Which of these 10 crystals of space group P3m1 that contain phosphorus has a minimum direct gap of 1.266 eV? We accept anything within 0.080 eV and check candidates one by one with r2SCAN+D3(BJ) calculations in VASP 6.6.1. One thing to keep in mind is that the structures were relaxed with PBEsol before these calculations were done.

To guide the choice we have the mean atomic mass for all candidates, as listed here.

\begin{tabular}{lr}
\hline
candidate & mean atomic mass (u) \\
\hline
Al3AsP2 & 36 \\
AlInSbP & 74 \\
In3AsP2 & 80 \\
Sr2PH & 52 \\
Ga3AsP2 & 58 \\
Al2SbP & 52 \\
AlInAsP & 62 \\
Al3As2P & 44 \\
Al2AsP & 40 \\
Ga2AsP & 61 \\
\hline
\end{tabular}

For crystals of space group P3m1 that contain phosphorus, earlier results suggest that a higher mean atomic mass mostly goes with a smaller minimum direct gap. That tells us which candidate to try. We start with AlInSbP, and its minimum direct gap comes out as 0.447 eV. As the result falls short of the target, Ga2AsP, with a lower mean atomic mass of 61 u, is calculated next and gives 1.275 eV. That matches the target of 1.266 eV, and we can stop after two runs.